The question is this. At which biaxial strain in the (110) plane does the volume per atom of KZnF3 (cubic perovskite) reach 13.127 Å³, within 0.030 Å³? We answer it with calculations using WC in GPAW. The available settings are limited to -1.2, 0, +1.2 and +2.4 %. Other settings cannot be computed.

Our first run is at 0 %. It yields 13.293 Å³. Here the result is too high. Since stretching a crystal usually gives it more volume, we can tell where to look rather than guess. The next run uses −1.2 %, and it yields 13.116 Å³. This is within the tolerance of the target, so the search ends after two runs.